Our task is to find a crystal. It should have a density of 3.559 g/cm³, within 0.100 g/cm³. The candidates are 12 crystals that contain selenium, and we calculate them one by one with SevenNet-0 in SevenNet 0.13.0. Here are the candidates with their mean atomic mass. These values are known in advance.

| candidate | mean atomic mass (u) |
|---|---|
| Ga2Se3 (Cc) | 75 |
| Cd7Te4Se2S (Cm) | 106 |
| Mg6Te3SeS2 (Cm) | 56 |
| AgTe2Se (I4/mmm) | 111 |
| Fe2SeI2O (P4mm) | 77 |
| AlAuSe2 (P6_3/mmc) | 95 |
| MgHg2SeS2 (P3m1) | 95 |
| Zn4TeSe3 (P3m1) | 78 |
| Zn2SeS (P6_3mc) | 60 |
| GaIn3Te2Se2 (C2) | 103 |
| Ge2SnSe3 (Cm) | 83 |
| MgSeO4 (Cmcm) | 28 |

The mean atomic mass is a good guide here. For crystals that contain selenium, earlier results show that a higher mean atomic mass mostly means a higher density. We choose candidates with this in mind. The first candidate is AlAuSe2. Its density comes out as 6.598 g/cm³. The target is lower than this. We move to a crystal with a lower mean atomic mass. That is MgSeO4, at 28 u. The result is 3.623 g/cm³. That is a match. The crystal meets the target of 3.559 g/cm³, and the search ends after two runs.